The question to be answered is which of 11 crystals of space group R3m has a maximum zone-centre phonon frequency without LO shift of 759.70 cm⁻¹, within 20.00 cm⁻¹. The maximum zone-centre phonon frequency without LO shift is calculated for one candidate at a time with PET-OMAD-S in UPET 0.3.1. The table below lists the mean nearest-neighbour distance of the candidates, taken from earlier calculations.

| candidate | mean nearest-neighbour distance (Å) |
|---|---|
| Si7C3 | 1.9790 |
| AuSbTe2 | 2.8720 |
| AlGaSbAs | 2.5056 |
| In4SbAs2P | 2.6277 |
| InCdPS | 2.5238 |
| Hf3VC2N2 | 2.1894 |
| GaIn3Sb4 | 2.7544 |
| AlGaB2N4 | 1.6578 |
| TaZnSb2 | 2.6311 |
| Al2B2Sb3As | 2.3712 |
| Ga4InAs2P3 | 2.3895 |

Earlier results for crystals of space group R3m show that those with a larger mean nearest-neighbour distance mostly have a lower maximum zone-centre phonon frequency without LO shift. This is used to guide the choice of the next candidate.

1. A first calculation is made for In4SbAs2P, giving 303.49 cm⁻¹.
2. Since the result falls short of the target, the next candidate should have a smaller mean nearest-neighbour distance. Hf3VC2N2 is chosen (2.1894 Å), and 663.46 cm⁻¹ is obtained.
3. If the last two results are joined by a straight line, the target corresponds to a mean nearest-neighbour distance of roughly 2.0722 Å. Among those not yet calculated, Si7C3 (1.9790 Å) is nearest, and the result is 773.61 cm⁻¹.

Since the target of 759.70 cm⁻¹ is met within the tolerance, this crystal is taken as the answer.